At which biaxial strain in the (001) plane does the density of Ta5Pt3Si8 (Pm) come to 11.750 g/cm³, within 0.010 g/cm³? We answered this with PET-OMAD-S calculations in UPET 0.3.1. Only 0, +0.75, +1.5 and +2.25 % are available as settings for the runs.

The first run, at 0 %, gives 11.912 g/cm³. The current result is too high. Because stretching a crystal usually lowers its density, the search moved to +0.75 %, which gave 11.836 g/cm³. A straight line through the last two runs points to about +1.60 %. The run at +1.5 %, the nearest setting, gives 11.750 g/cm³. This is within the tolerance, and the search ends.

The table summarizes the runs described above in chronological order.

| strain (%) | density (g/cm³) |
|---|---|
| 0 | 11.912 |
| 0.75 | 11.836 |
| 1.5 | 11.750 |